A target bulk modulus among crystals that contain manganese

We search 14 crystals that contain manganese for a bulk modulus of 207.23 GPa within 10.00 GPa, calculating each candidate separately with PBEsol in Quantum ESPRESSO. Each candidate already has a formation energy from earlier calculations. The table collects these values.

| candidate | structure | formation energy (eV/atom) |
|---|---|---|
| Ba2TiMnO6 | Fm-3m | −2.76 |
| MnZnCl2F2 | Cmmm | −1.63 |
| MnSi | CsCl type | −0.45 |
| Mn3Fe | Cu3Au type | 0.00 |
| MnNi3 | Cu3Au type | −0.09 |
| MnCo2Si | Heusler | −0.45 |
| MnPtAs | half-Heusler | −0.21 |
| Cs2MnF6 | Fm-3m | −2.75 |
| KMnF3 | cubic perovskite | −2.60 |
| RbMnF3 | cubic perovskite | −2.55 |
| MnFe3 | Pmm2 | −0.04 |
| Mn2SeO | P-4m2 | −0.90 |
| MgMnTeSe | Pmm2 | −0.52 |
| Mn3InC | Pm-3m | −0.05 |

This trend holds for crystals that contain manganese in earlier results: as the formation energy gets higher, the bulk modulus mostly gets higher. It guides which candidate comes next.

The search begins with MnFe3, which gives 323.64 GPa. The result exceeds the target. We pick MnZnCl2F2, with a lower formation energy of −1.63 eV/atom, and obtain 76.61 GPa. From a straight line through the last two points, the target lies at a formation energy near −0.79 eV/atom. The nearest remaining crystal, Mn2SeO at −0.90 eV/atom, returns 79.16 GPa. To raise the value, the next candidate is Mn3InC, with a higher formation energy of −0.05 eV/atom. It gives 201.32 GPa. This crystal reaches the target of 207.23 GPa within the tolerance, and the search stops.